**Finding a crystal with a chosen net spin moment per atom among films with (101) faces that contain nickel**

Which of these 9 films with (101) faces that contain nickel has a net spin moment per atom of 1.720 μB, within 0.060 μB? The net spin moment per atom is calculated for one candidate at a time with PBE in SIESTA.

Earlier calculations give the density of states near the Fermi level for each candidate:

```
candidate	crystal structure	film	DOS within 0.2 eV of the Fermi level (states/eV per atom)
Mn2Fe3Ni5(101)	–	10 Å, Mn at the surface	0.751
TlNi2SO(101)	–	7 Å, O at the surface	0.911
MnFeNi2(101)	–	8 Å, Mn at the surface	0.847
KNi2S2(101)	I4/mmm	11.0 Å	0.955
NiPt(101)	P4/mmm	4.3 Å	1.824
FeNi2Pt(101)	–	8 Å, Pt at the surface	0.916
Fe3Ni5Pt2(101)	–	10 Å, Pt at the surface	0.846
FeNi(101)	P4/mmm	12.4 Å	0.804
FeNi2Ru(101)	–	8 Å, Ru at the surface	1.070
```

The choice is guided by earlier results for films with (101) faces that contain nickel. There, crystals with a higher density of states near the Fermi level mostly had a smaller net spin moment per atom.

For Fe3Ni5Pt2(101), the first candidate, the calculation gives 1.181 μB.

That is too low, so next is a crystal with a lower density of states near the Fermi level. This is Mn2Fe3Ni5(101), at 0.751 states/eV per atom, and it gives 1.821 μB.

Drawing a straight line through the last two results, the target should lie near a density of states near the Fermi level of 0.766 states/eV per atom. The closest remaining candidate is FeNi(101) (0.804 states/eV per atom), which gave 1.693 μB.

This crystal meets the target, and we stop.